Tuning the mean nearest-neighbour distance of BaSrTiSnO6 (Pmmm) through the biaxial strain in the (100) plane

My goal was a mean nearest-neighbour distance of 2.1624 Å for BaSrTiSnO6 (Pmmm), within 0.0020 Å, by adjusting the biaxial strain in the (100) plane. I did the calculations in UPET 0.3.1 at the PET-MAD-S 1.6 level. Any run I do has to be at one of -1.2, 0, +1.2 and +2.4 %, as no other settings are possible.

At 0 %, the first result was 2.1518 Å. The last result was too low, and since stretching a crystal usually moves its atoms apart, +1.2 % was the sensible next setting. That run gave 2.1635 Å. Close enough to the target, so I stopped here. Interpolating between the runs, exactly 2.1624 Å would be reached at about +1.09 %.